We want to find the strain along [001] under uniaxial stress at which BaTe (rock salt) has a volume per atom of 42.994 Å³, give or take 0.080 Å³. To find it, we run PBEsol calculations in Quantum ESPRESSO 7.5. The available settings are limited to 0, +1.2, +2.4 and +3.6 %.

Starting at +3.6 %, the result is 43.143 Å³. Our current value is too high, and stretching a crystal usually gives it more volume. The search therefore moves to +1.2 %, which gives 42.344 Å³. Between +1.2 % and +3.6 % the value passes the target. Trying +2.4 %, inside that range, we get 42.743 Å³. Here the search finds no suitable setting. Neighbours +2.4 % and +3.6 % give results on either side of 42.994 Å³, and both are outside the tolerance. The best we can do is +3.6 %, at 43.143 Å³. Interpolating in a straight line between the two results, the target would be reached at about +3.2 %.